**Matching a desired maximum zone-centre phonon frequency without LO shift across crystals that contain nickel**

We seek, among 11 crystals that contain nickel, a crystal whose maximum zone-centre phonon frequency without LO shift equals 209.1 cm⁻¹ to within 10.0 cm⁻¹, calculating the maximum zone-centre phonon frequency without LO shift of each candidate in turn with UPET 0.3.1 using PET-OMat-S. The volume per atom of each candidate is known from earlier calculations and is listed in the following table.

| candidate | structure | volume per atom (Å³) |
|---|---|---|
| NiPdPtSi6 | Imm2 | 15.36 |
| Ni2AuPdSn2 | P4/nmm | 17.15 |
| GaInNi4Sn2 | Pmmm | 15.21 |
| CoNiMo2 | P4/mmm | 13.26 |
| Co2NiSiGe | P-6m2 | 12.39 |
| FeCo2NiB4 | Amm2 | 7.87 |
| BaInNi2Ge | I4mm | 21.96 |
| CoNi3 | Cu3Au type | 10.79 |
| LuGa2Ni2 | I4/mmm | 15.85 |
| NiSi2 | fluorite | 13.34 |
| Ni3Ru | R-3m | 11.71 |

Earlier results for crystals that contain nickel show that those with a larger volume per atom mostly have a lower maximum zone-centre phonon frequency without LO shift, and this trend guided the choice of candidates.

Beginning with Co2NiSiGe, one obtains a maximum zone-centre phonon frequency without LO shift of 457.5 cm⁻¹.

The value lies above the target, which points to a candidate whose volume per atom is larger. For Ni2AuPdSn2, with 17.15 Å³, the result is 210.5 cm⁻¹.

This crystal is therefore the one that was sought, and the search ended there.